At what biaxial strain in the (100) plane does Sr2CaTi2O7 (I4mm) reach a volume per atom of 13.315 Å³, to within 0.020 Å³? Calculations with PBE in VASP answer this. Only the settings 0, +0.75, +1.5 and +2.25 % are available for runs.

The search begins with a run at +1.5 %, giving 13.184 Å³. The value so far is too low. Since stretching a crystal usually gives it more volume, the next run moves to +2.25 %, which gives 13.327 Å³. The result lies within the tolerance, which ends the search after two runs. Between the runs, the value would be exactly 13.315 Å³ at about +2.187 %, by interpolation.